LiNiSO (R3m): tuning the volume per atom through the pressure

The question is this. At which pressure does the volume per atom of LiNiSO (R3m) reach 10.50 Å³, within 0.07 Å³? Calculations with PBEsol in Quantum ESPRESSO will answer it. The choice of setting is limited. A run can be made at 0, 4, 8 and 16 GPa only.

The search starts at 0 GPa, which gives 11.00 Å³.

So far the result is too high. It is known that pressure lowers the volume per atom. The search therefore moves to 4 GPa. The value there is 10.50 Å³. This lies within the tolerance of the target, so the search ends.